Identifying a candidate with the required volume per atom among crystals of space group R-3

This section searches 14 crystals of space group R-3 for one with a volume per atom of 16.152 Å³ within 0.300 Å³. Each candidate's volume per atom is calculated in turn with PBE, using Quantum ESPRESSO 7.5. Each candidate's mean atomic mass is known beforehand and is given in the table below.

| candidate | mean atomic mass (u) |
|---|---|
| La2MgCrO6 | 45.01 |
| ZnSiO3 | 28.29 |
| La2AlGaO6 | 47.05 |
| NaBiO3 | 55.99 |
| MgSnO3 | 38.20 |
| Sr2Hf7O16 | 67.23 |
| MgGeO3 | 28.99 |
| C | 12.01 |
| ScFeO3 | 29.76 |
| TiVO3 | 29.36 |
| Li2FeOsN6 | 34.40 |
| MgSiO3 | 20.08 |
| Ta3Nb3Sb2 | 133.14 |
| LiTaO3 | 47.18 |

Among crystals of space group R-3, a higher mean atomic mass has mostly gone with a larger volume per atom in earlier results. This trend is used to choose which candidate to try.

The search starts with C, which gives 5.644 Å³.

The result lies below the target. The next choice, Ta3Nb3Sb2, has a higher mean atomic mass of 133.14 u and gives 18.539 Å³.

The result lies above the target. The next choice, Sr2Hf7O16, has a lower mean atomic mass of 67.23 u and gives 12.792 Å³.

On the basis of the search rule and the values obtained, the required mean atomic mass lies between 67.23 u and 133.14 u. None of the candidates not yet calculated has a mean atomic mass in this interval, and the search therefore stops here. The nearest value obtained was 18.539 Å³, for Ta3Nb3Sb2.